## Search over shear strain between [0001] and [1-100] for a target mean nearest-neighbour distance in Ga6AsP5 (P3m1)

Goal: a mean nearest-neighbour distance of 2.3552 Å (within 0.0007 Å) for Ga6AsP5 (P3m1), reached by changing the shear strain between [0001] and [1-100]. Calculations were done with PBEsol in the unnamed plane-wave code. The possible settings were 0, +2.25, +4.5 and +6.75 %, and runs were restricted to these.

We started at 0 %, which gave 2.3643 Å. After the first run at the end of the range gave too high a value, the only settings left were on one side of it. We ran +2.25 % next. The result was 2.3606 Å. From a linear estimate through the last two runs, the target lay at about +5.5 %. We ran the nearest available setting, +4.5 %, and got 2.3569 Å. The direction was right, but the step fell short. We went further, to +6.75 %, and got 2.3536 Å. Results for +4.5 % and +6.75 %, two neighbouring settings, enclosed the target of 2.3552 Å. Both lay outside the tolerance, so the search stopped without a match. Of the two, +6.75 % was closer with 2.3536 Å, and a linear estimate put the target at about +5.7 %.